# Finding the biaxial strain in the (001) plane at which NiPtSi2 (Pm) reaches a chosen density

For NiPtSi2 (Pm), the question is what biaxial strain in the (001) plane gives a density of 9.67 g/cm³, within 0.02 g/cm³. Runs at different settings were calculated in VASP with r2SCAN. Calculations can only be carried out at the following settings: -1.6, -0.8, 0, +0.8 and +1.6 %.

The search starts at 0 %, where the result is 9.52 g/cm³.

Because stretching a crystal usually lowers its density, and the value at this point is too low, it makes sense to move to -0.8 %. This run gave 9.60 g/cm³.

From the last two runs, a straight line would reach the target near -1.50 %. Since the nearest available setting is -1.6 %, the next run uses it and gives 9.67 g/cm³.

This is within the tolerance of the target, so the search ends here.